A crystal with a chosen density of states near the Fermi level among films that contain titanium

Aim: find which of 11 films that contain titanium has a density of states near the Fermi level of 1.72 states/eV per atom, within 0.05 states/eV per atom. The density of states near the Fermi level is calculated with PBE in CP2K, one candidate at a time.

The candidates and their mean nearest-neighbour distance, as known from earlier calculations, are as follows.

```
candidate       crystal structure                     film  mean nearest-neighbour distance (Å)
TiSiGe(001)                  C2/c                    6.5 Å                               2.5782
Ti2InC(11-20)            P6_3/mmc                    4.7 Å                               2.2683
Ti2Al3Ga(001)                   –  12 Å, Ga at the surface                               2.7176
Ti3In(0001)              P6_3/mmc                    9.5 Å                               2.8125
TiMoN2(11-20)               P-6m2                    4.3 Å                               1.9806
TiC(001)                rock salt                    4.3 Å                               2.0980
ZrTi2(10-10)               P6/mmm                    4.0 Å                               2.6976
TiAlCoRh(110)                P4mm                    4.2 Å                               2.4485
ZrTiNb2N4(010)               C2/m                    4.7 Å                               2.0612
Ti2PdPt(100)                    –   9 Å, Pd at the surface                               2.6968
TiNbC(11-20)                 P3m1                    7.7 Å                               2.0835
```

Earlier data on films that contain titanium: mean nearest-neighbour distance and density of states near the Fermi level mostly rise together. So a larger mean nearest-neighbour distance points to a higher density of states near the Fermi level. This guides the selection.

The search starts with TiAlCoRh(110). Result: 0.78 states/eV per atom.

The result is too low. Next is a crystal with a larger mean nearest-neighbour distance: Ti3In(0001), with 2.8125 Å. It gives 1.71 states/eV per atom.

It meets the target of 1.72 states/eV per atom within the tolerance. The search stops after two runs.